### Target volume per atom of Ga6SeS5 (Cm) and the corresponding biaxial strain in the (100) plane

For Ga6SeS5 (Cm), the biaxial strain in the (100) plane that brings the volume per atom to 22.85 Å³ within 0.04 Å³ was sought through calculations with PBE+D3(BJ) in GPAW. Results can be obtained at 0, +1, +2 and +3 %, and at no other settings.

A first run was made at +1 % and gave 22.54 Å³. The result up to this point was too low. This, together with the fact that stretching a crystal usually gives it more volume, led to +2 % being calculated next, and 22.82 Å³ was obtained. The value agrees with the target of 22.85 Å³ within the tolerance, and the search was therefore stopped after two runs.